## Search of crystals of four elements for a wanted band gap

Calculations with optB88-vdW in VASP 6.6.1 were used to find, among 11 crystals of four elements, one whose band gap is 0.8 eV, within 0.1 eV. One candidate was calculated at a time. Before these calculations, the structures were relaxed with r2SCAN. The following table lists the mean atomic mass of each candidate, as already known:

| candidate | mean atomic mass (u) |
|---|---|
| Lu4Zn2CuIr (R-3m) | 136 |
| InGaZnO4 (R3m) | 45 |
| Hf2VWO8 (Cmmm) | 60 |
| Al2Ga2SnO8 (C2/m) | 34 |
| TaNb3As2P2 (Pmm2) | 84 |
| AlGaIn2N4 (P3m1) | 48 |
| LaLuRh6B4 (P6/mmm) | 81 |
| Na2GaInS4 (I-4) | 45 |
| Zr2TiTaSi4 (Pmm2) | 65 |
| MgZnCd2Te4 (Cm) | 103 |
| HfTiMo2Si8 (Pm) | 54 |

Among crystals of four elements, earlier results indicate that the band gap is mostly smaller where the mean atomic mass is higher. This served as a guide in the search.

First, Al2Ga2SnO8 was calculated, with a result of 3.1 eV. Too high a result was obtained, and the next candidate, MgZnCd2Te4, was picked for its higher mean atomic mass of 103 u. Its result is 1.0 eV. To bring the result down, Lu4Zn2CuIr was taken next, as its mean atomic mass of 136 u is higher. It gave 0.0 eV. No crystal meeting the criteria was identified in three runs. A mean atomic mass in the range 103 u to 136 u is indicated by the results and by the rule used for the search, but no candidate that has not yet been tried lies in that range. The best result, 1.0 eV, was obtained for MgZnCd2Te4.